# Minimum direct gap of AlN (wurtzite) as a function of strain along [1-100] under uniaxial stress

The strain along [1-100] under uniaxial stress is sought at which the minimum direct gap of AlN (wurtzite) comes to 3.991 eV, within 0.010 eV. The minimum direct gap is calculated with PBE in FLEUR. The crystal structures were relaxed beforehand with PBEsol. Given: calculations can be carried out at -1.2, 0, +1.2 and +2.4 % and at no intermediate or further setting.

At 0 %, the first run gives 4.172 eV.

Since the value is too high and one run cannot show the direction, the next run is at +2.4 %. It gives 3.986 eV. The target is 3.991 eV, and this result is within the tolerance. Total: two runs.